**Which biaxial strain in the (100) plane gives Fe2BiSbO6 (Cm) the required density**

The task is to find the biaxial strain in the (100) plane at which the density of Fe2BiSbO6 (Cm) reaches 6.352 g/cm³, within 0.020 g/cm³. PBE calculations in VASP 6.6.1 provide the answer. The setup permits calculations at -2, -1, 0, +1 and +2 % and at no other settings.

The first run, at 0 %, gives 6.200 g/cm³. The current result is too low, and stretching a crystal usually lowers its density. The search therefore tries -2 % next and obtains 6.420 g/cm³.

A straight line through the last two runs reaches the target at about -1.4 %. The nearest available setting is -1 %, which gives 6.309 g/cm³. This search ends without a qualifying setting. The neighbouring settings -2 % and -1 % bracket the target of 6.352 g/cm³, and neither falls within the tolerance. The closest result belongs to -1 %, at 6.309 g/cm³. Linear interpolation between the two results gives about -1.4 % for the target.

The table below lists every run described above, in the order we made them.

| strain (%) | density (g/cm³) |
|---|---|
| 0 | 6.200 |
| -2 | 6.420 |
| -1 | 6.309 |